Which of 11 crystals that contain zinc has a band gap of 1.8 eV, within 0.2 eV? We calculated the band gap for one candidate at a time with G0W0@PBEsol in VASP 6.6.1. The crystal structures had been relaxed beforehand with PBEsol.

The table lists the known mean atomic mass of every candidate.

```
candidate  structure  mean atomic mass (u)
Mg2ZnO3       I4/mmm                    27
KZnAs          P-6m2                    60
Zn3CdO4        P-43m                    47
CdZnS2           R3m                    60
InGaZnO4         R3m                    45
ZnSiO3          R-3c                    28
MgZn2S3         P3m1                    42
Li2ZnGeO4       C2/m                    27
ZnSO4          F-43m                    27
ZnF2          rutile                    34
Mg2ZnO3        P-3m1                    27
```

Earlier results for crystals that contain zinc suggest that the band gap is mostly smaller where the mean atomic mass is higher, and the search uses this as a guide. The search starts with Li2ZnGeO4, giving 4.8 eV. The value is too high, so the next candidate, InGaZnO4, has a higher mean atomic mass (45 u). It yields 2.9 eV. Too high. A higher mean atomic mass should help, so Zn3CdO4 (47 u) comes next, giving 1.1 eV. No crystal was found. On the evidence gathered and the rule steering the search, the mean atomic mass ought to lie between 45 u and 47 u, and no untried candidate has a mean atomic mass in that range. The best result was Zn3CdO4's, at 1.1 eV.